Calculations with PBE in VASP were performed for one candidate at a time, in order to identify among 9 crystals that contain scandium one whose mean nearest-neighbour distance is 2.71 Å, within 0.02 Å.

The mean atomic mass of each candidate is already known and is listed below.

| candidate | structure | mean atomic mass (u) |
|---|---|---|
| YSc2N3 | P2/m | 37 |
| Y2ScAlN4 | I4/mmm | 38 |
| Sc2AgS4 | I4/mmm | 47 |
| La2ScAlO6 | Fm-3m | 45 |
| Sc2Co | I4/mcm | 50 |
| Y2Sc3In2N7 | Imm2 | 46 |
| K3ScV2O8 | P-3m1 | 28 |
| ScSiGe | I-4m2 | 49 |
| Sc4Ga3PN8 | Pm | 33 |

The selection was guided by earlier results for crystals that contain scandium, in which a higher mean atomic mass is mostly accompanied by a larger mean nearest-neighbour distance. First, Sc4Ga3PN8 was calculated, yielding a mean nearest-neighbour distance of 1.94 Å. A crystal with a higher mean atomic mass was needed after this low value, and Sc2Co, at 50 u, was calculated, giving 2.71 Å. The calculation for Sc2Co gave 2.71 Å, which satisfies the target of 2.71 Å, after two runs in total.